The task: find, among 13 crystals that contain arsenic, a crystal whose band gap comes within 0.05 eV of 1.58 eV. VASP computes one candidate after the other with r2SCAN+D3(BJ). All calculations start from crystal structures that r2SCAN has already relaxed. The mean atomic mass of every candidate is already known, as the table below lists.

```
candidate       structure  mean atomic mass (u)
MgPbAsP        I2_12_12_1                  84.4
In5Sb3As2             R3m                 108.9
AlGaInSbAs2            C2                  80.5
NaAsBrN               R3m                  48.0
AlGa5Sb2As4            P1                  76.6
MgSnAsP        I2_12_12_1                  62.2
CdSnAs2             I-42d                  95.2
Al2AsP              P-4m2                  40.0
Zn2SnPbSb2As2          C2                 106.3
In3As2P              Pmm2                  87.5
Zn3As2              Pn-3m                  69.2
Al2GaIn3As6            Pm                  76.5
GaInSbAs               Cm                  95.3
```

For crystals that contain arsenic, earlier results link the two properties in opposite directions: where the mean atomic mass is higher, the band gap is mostly smaller. That pattern steers the search.

We begin with Al2GaIn3As6, which gives 0.72 eV.

To raise the value, we try NaAsBrN, with a mean atomic mass of 48.0 u, which is lower. It returns 1.25 eV.

The result falls short. The next candidate, Al2AsP, has a lower mean atomic mass of 40.0 u and yields 1.58 eV.

With that, the search finds its crystal and ends.